Runs with PBEsol in VASP 6.6.1 determine at which pressure the minimum direct gap of SnSiO4 (P2_1/c) comes to 2.23 eV, within 0.02 eV. The settings open to calculation are 0, 2, 4 and 8 GPa, and no others.

First run at 0 GPa: 2.07 eV. Run one, at the limit of the range, gave too low a value, which leaves the settings on one side. Of these, 4 GPa is next and yields 2.24 eV. This meets the target within the tolerance. The search ends after two runs. An interpolation between runs gives about 3.76 GPa for exactly 2.23 eV.